The question was which of 9 crystals that contain aluminium had a maximum zone-centre phonon frequency without LO shift of 331.83 cm⁻¹, within 10.00 cm⁻¹. The maximum zone-centre phonon frequency without LO shift was calculated for one candidate at a time with GFN1-xTB in tblite. The mean nearest-neighbour distance of each candidate, known from earlier calculations, was as follows.

| candidate | structure | mean nearest-neighbour distance (Å) |
|---|---|---|
| Al6GaSbAs6 | Cm | 2.4227 |
| AlB3P2N2 | R3m | 1.8206 |
| Al3Ga3SbP5 | P3m1 | 2.4182 |
| Al6GaAs6P | Cm | 2.4047 |
| Al4AsP3 | Amm2 | 2.3924 |
| Al4BiAs3 | P3m1 | 2.4982 |
| Al3Ga3As2P4 | Pmm2 | 2.4056 |
| AlGa3SbAs3 | P3m1 | 2.4833 |
| Al2Ga2BP5 | R3m | 2.2936 |

The choice of candidates followed earlier results for crystals that contain aluminium, in which a larger mean nearest-neighbour distance mostly came with a lower maximum zone-centre phonon frequency without LO shift.

1. The calculation for AlB3P2N2, the starting candidate, gave 869.23 cm⁻¹.
2. To bring the value down, Al6GaSbAs6 was calculated next, its mean nearest-neighbour distance being 2.4227 Å and thus larger. The result was 372.26 cm⁻¹.
3. A linear estimate from the last two results placed the target near a mean nearest-neighbour distance of 2.4717 Å. The closest candidate left was AlGa3SbAs3, with 2.4833 Å, which gave 370.12 cm⁻¹.
4. Since the value exceeded the target, the next candidate was Al4BiAs3, with a larger mean nearest-neighbour distance of 2.4982 Å. Its result was 329.09 cm⁻¹.

This was the crystal sought, and the search ended after four runs.